## The density of FeC5O5 (C2/c) as a function of pressure

Goal: a density of 2.334 g/cm³ for FeC5O5 (C2/c), within 0.020 g/cm³, by choice of pressure. The runs are done with rVV10 in the unnamed code. Only the settings 0, 2, 4 and 6 GPa are available for runs.

We start at 2 GPa and obtain 2.191 g/cm³.

So far the result is too low. We know that pressure raises the density. This points to 4 GPa as the next setting, which gives 2.333 g/cm³.

The deviation from the target of 2.334 g/cm³ is within the tolerance, so no further runs are needed.